Screening films that contain silicon for a target work function

Target: a work function of 4.71 eV within 0.02 eV, among 8 films that contain silicon. Each candidate is calculated in turn with PBE in VASP 6.6.1.

The mean nearest-neighbour distance of each candidate is known from earlier calculations:

```
candidate       crystal structure                    film  mean nearest-neighbour distance (Å)
Rh3IrSi4(010)                   –  9 Å, Ir at the surface                                 2.38
HfNiSi2(100)               Pmn2_1                   7.7 Å                                 2.43
HfVSi4(010)                  Amm2                   5.3 Å                                 2.50
Si4GePb(11-20)               P3m1                   4.1 Å                                 2.42
CrMoSiGe(001)                P2_1                  14.5 Å                                 2.44
NiIrSiGe(100)              Pmn2_1                   7.1 Å                                 2.34
TiCoSi(100)                  Pnma                   9.2 Å                                 2.34
ZrTa2Si6(001)                C222                   6.7 Å                                 2.59
```

For films that contain silicon, earlier results link a larger mean nearest-neighbour distance mostly to a smaller work function. The search uses this to choose candidates.

For Si4GePb(11-20), the first candidate, the work function is 4.55 eV.

This is too low, so a crystal with a smaller mean nearest-neighbour distance comes next: Rh3IrSi4(010), with 2.38 Å. It gives 4.71 eV.

The result is within the tolerance, and this crystal is the one sought.